For Hf4Al6AgAu (C2/m), which biaxial strain in the (001) plane gives a density of 9.47 g/cm³? Within 0.03 g/cm³ is close enough. Calculations with PBEsol in VASP 6.6.1 will tell. The available settings are -2, -1, 0, +1 and +2 %. No others can be run.

Run one, at 0 %, returns 9.58 g/cm³.
The result so far is too high. Physics gives a guide here: stretching a crystal usually lowers its density. Following it, we choose +1 % and obtain 9.45 g/cm³.
This meets the target of 9.47 g/cm³. We stop here.
Between the runs, interpolation gives about +0.85 % for exactly 9.47 g/cm³.